Finding a crystal with a chosen formation energy among crystals that contain hafnium

Which crystal should we pick? The candidates are 12 crystals that contain hafnium. The goal is a formation energy of -0.477 eV/atom, within 0.100 eV/atom. We compute the formation energy of each candidate separately, with PBE in SIESTA.

We already know the mean atomic mass for every candidate. Here it is:

| candidate | mean atomic mass (u) |
|---|---|
| MgHfOs2C4 (P4mm) | 78.9 |
| Hf2SnN4 (Imma) | 76.0 |
| HfCoNiSi2 (F222) | 70.5 |
| HfTa3W2N6 (Pmm2) | 97.8 |
| HfTa2Mo2C5 (C2/m) | 79.2 |
| Hf2CoNi3Si4 (C222) | 70.4 |
| ZrHf2SnO8 (Immm) | 57.9 |
| Hf6FeSb2 (P-62m) | 152.3 |
| HfNbC2 (P-6m2) | 73.9 |
| Ba3HfNb2O9 (P4/mmm) | 61.4 |
| ZrHf3TiN5 (Imm2) | 74.5 |
| Hf2SnC (P6_3/mmc) | 121.9 |

Among crystals that contain hafnium, a higher mean atomic mass mostly goes with a higher formation energy. This guides our choice. First up: Hf2SnN4. We get a formation energy of -1.088 eV/atom. Since the value is too low, a crystal with a higher mean atomic mass is chosen next. This is HfTa3W2N6, with 97.8 u, and it gives -0.903 eV/atom. Fit a straight line to the last two points. The target falls at a mean atomic mass of roughly 148.0 u. We pick Hf6FeSb2 (152.3 u), the nearest one left. We get -0.408 eV/atom. This crystal is the one we were looking for.